Runs with PET-OMat-S in UPET 0.3.1 are used to pin down the biaxial strain in the (11-20) plane at which the density of FeNi3 (R-3m) equals 8.72 g/cm³, to within 0.01 g/cm³. The set-up allows -0.5, 0, +0.5 and +1 % only, so any answer has to come from one of these.

The first run, at 0 %, gives 8.77 g/cm³.

Current result too high. Physically, stretching a crystal usually lowers its density. That points towards +0.5 %, which returns 8.71 g/cm³. That is within the tolerance of the target, so the search stops here after two runs.